We searched 10 crystals of space group R3m that contain phosphorus for a lattice parameter a of 4.2502 Å within 0.0200 Å, calculating one candidate at a time with HSE06 in the unnamed plane-wave code. Each candidate with its known mean atomic mass:

```
candidate   mean atomic mass (u)
GaIn3Sb2P2                 89.96
Ga3In2P5                   59.37
ZnSnAsP                    72.50
Al5As2PN2                  34.37
AlGa4P4N                   44.38
Al2Ga3SbP4                 50.88
In5As2PN2                  78.29
MgSnAsP                    62.23
CdSnAsP                    84.25
Ga5As2PN2                  55.74
```

Among crystals of space group R3m that contain phosphorus, a higher mean atomic mass has mostly gone with a larger lattice parameter a in earlier results. The choice follows this.

For Ga5As2PN2, the first candidate, the result is 3.6635 Å.

Too low. Next is GaIn3Sb2P2, with the higher mean atomic mass of 89.96 u, giving 4.3238 Å.

By a straight line through the last two results, the target lies at a mean atomic mass of about 86.15 u. The closest remaining crystal, CdSnAsP (84.25 u), gives 4.2518 Å.

That matches 4.2502 Å within tolerance, and this crystal is the one looked for, found after three runs.